Search over share of S replaced by Te for a chosen volume per atom of SiS2 (I-42d)

The aim was to find the share of S replaced by Te at which the volume per atom of SiS2 (I-42d) reached 32.9 Å³, within 0.6 Å³. This was determined by calculations with SevenNet-l3i5 in SevenNet 0.13.0. The available settings were limited to 0, 25, 50, 75 and 100 %, and no runs were made at other values.

The first run, at 25 %, gave 26.3 Å³. The value lay below the target. Since a single run gave no direction, a second was made at 50 %, giving 29.4 Å³. A straight line through the last two runs reached the target at about 78 %. The nearest available setting, 75 %, gave 32.8 Å³. The result lay within the tolerance around the target of 32.9 Å³, so no further run was made.

The runs were entered in the following table in the order in which they were performed.

| share replaced (%) | volume per atom (Å³) |
|---|---|
| 25 | 26.3 |
| 50 | 29.4 |
| 75 | 32.8 |